Using UPET with PET-MAD-S 1.6, 13 crystals that contain aluminium are screened one at a time for an elastic constant C33 of 91.22 GPa, within 10.00 GPa.

The table below lists the formation energy of each candidate, taken from earlier calculations.

```
candidate	structure	formation energy (eV/atom)
YAl4InN6	P3m1	-1.24
Al2Ga5N7	R-3m	-0.56
Al2BiAs	P3m1	-0.22
AlGa2BiAs2	I-4m2	-0.32
Al2InSb3	P3m1	-0.24
Al2Ga3BiN6	P3m1	-0.65
Al6SbAs3N2	P3m1	-0.43
Al4In2PN5	P3m1	-0.84
AlIn4N5	R3m	-0.34
Hf4Al2CN	P-3m1	-0.98
AlGaIn4P6	P3m1	-0.42
Al2AsP	P3m1	-0.66
Zn6AlBi	R-3m	0.12
```

As earlier results for crystals that contain aluminium show, a higher formation energy usually means a lower elastic constant C33. Candidates are chosen with this in mind.

Al4In2PN5 was calculated first and gives 300.06 GPa. The value is above target. A higher formation energy should help, so AlGa2BiAs2 (formation energy -0.32 eV/atom) was run next and gives 88.00 GPa. That matches the target of 91.22 GPa, and the search ends after two runs.